The aim is a lattice parameter a of 3.9296 Å for GaAlAs2 (Pmn2_1), within 0.0080 Å, and the setting to vary is the share of As replaced by P. Each run is a PBEsol calculation in VASP. Keep in mind that the only settings I am able to compute are 0, 25, 50, 75 and 100 %.

At 25 % I obtain 3.9739 Å. The result lies above the target, and a second run is needed to find the direction. At 75 % it comes out at 3.8966 Å. Drawing a straight line through the last two results, I expect the target near 54 %. I take the closest available setting, 50 %, and get 3.9333 Å. That is within the tolerance, so I stop here.